For NbTe4 (P4/mcc), the question is which biaxial strain in the (100) plane gives a mean nearest-neighbour distance of 2.8783 Å, with a tolerance of 0.0008 Å. The runs use PBEsol in Quantum ESPRESSO 7.5. Calculations are available only at -1.5, -0.75, 0, +0.75 and +1.5 %.

Starting at 0 %, the result is 2.8729 Å.

The value found up to this point is too low. Stretching a crystal usually moves its atoms apart, so the search moves to +0.75 %, where the result is 2.8758 Å.

On a straight line through the last two runs, the target falls at roughly +1.40 %. The next run is therefore at +1.5 %, which gives 2.8788 Å.

With 2.8788 Å at +1.5 %, the target is met. The search needed three runs.